Which of the 15 crystals of space group Pmn2_1 has a band gap of 6.793 eV? A result within 0.100 eV is accepted, and the band gap is obtained for each candidate separately from PBE calculations in VASP. The following values of the formation energy are available from earlier calculations.

```json
[
  {"candidate": "OsTeSe", "formation energy (eV/atom)": -0.101},
  {"candidate": "Cs2InAuCl6", "formation energy (eV/atom)": -1.260},
  {"candidate": "CsTlPb2Br6", "formation energy (eV/atom)": -1.203},
  {"candidate": "Li3SbO4", "formation energy (eV/atom)": -1.842},
  {"candidate": "ZrTiGe2", "formation energy (eV/atom)": -0.685},
  {"candidate": "Cs2InAuBr6", "formation energy (eV/atom)": -1.126},
  {"candidate": "Sr2LiInSb2", "formation energy (eV/atom)": -0.736},
  {"candidate": "CoNiB2", "formation energy (eV/atom)": -0.325},
  {"candidate": "HgSO4", "formation energy (eV/atom)": -1.010},
  {"candidate": "BaSrF4", "formation energy (eV/atom)": -3.846},
  {"candidate": "BaCaH4", "formation energy (eV/atom)": -0.473},
  {"candidate": "FePCl", "formation energy (eV/atom)": -0.360},
  {"candidate": "Cs2InAuI6", "formation energy (eV/atom)": -0.924},
  {"candidate": "InNiCuSn", "formation energy (eV/atom)": 0.057},
  {"candidate": "ScNbSi2", "formation energy (eV/atom)": -0.738}
]
```

Earlier results for crystals of space group Pmn2_1 show that those with a higher formation energy mostly have a smaller band gap. This is used to guide the choice of the next candidate.

1. The search is begun with CoNiB2, for which 0.000 eV is obtained.
2. A value below the target calls for a crystal with a lower formation energy. The choice falls on Li3SbO4 (−1.842 eV/atom), which yields 2.730 eV.
3. This is too low, so a crystal with a lower formation energy is taken next: BaSrF4, whose formation energy is −3.846 eV/atom. It gives 6.766 eV.

The crystal sought has thus been found, after three runs.